This section seeks, among 12 crystals that contain oxygen, one whose minimum direct gap is 2.185 eV within 0.100 eV. Each candidate is calculated in turn with PBE in Quantum ESPRESSO.

The table below lists the formation energy of each candidate, taken from earlier calculations.

| candidate | structure | formation energy (eV/atom) |
|---|---|---|
| SrCaZrTiO6 | P4/n | -3.1942 |
| Al2O3 | Pbcn | -2.8828 |
| LaTiTaO6 | P312 | -3.1690 |
| NaScW2O8 | I-4 | -2.4010 |
| MgIn2SiO6 | P-6m2 | -1.8952 |
| ScTaO4 | P2_1 | -3.1479 |
| Ca2TiSnO6 | P4/mmm | -2.5323 |
| BaTi2PbO6 | P4/mmm | -2.6832 |
| ScInO3 | R-3 | -2.4926 |
| ZnPb2O3 | Immm | -0.9543 |
| Li2Al3CuO6 | C2/m | -2.3569 |
| Hf2TiGeO8 | P-42m | -2.8974 |

The choice of the next candidate draws on earlier results for crystals that contain oxygen: there, a higher formation energy mostly accompanies a smaller minimum direct gap. First, MgIn2SiO6 is calculated, giving a minimum direct gap of 0.626 eV. Since the value is too low, a crystal with a lower formation energy is chosen next. This is BaTi2PbO6, with -2.6832 eV/atom, and it gives 1.944 eV. Linear estimation from the last two results gives a formation energy of about -2.8273 eV/atom. Of the remaining crystals, Al2O3, at -2.8828 eV/atom, lies nearest, and it yields 5.321 eV. Taken together, the three runs narrow the expected formation energy of the wanted crystal to the range between -2.8828 eV/atom and -2.6832 eV/atom, with 2.185 eV as the aim. None of the candidates not yet tried lies in that range, so the search stops here. The closest value obtained was 1.944 eV, for BaTi2PbO6.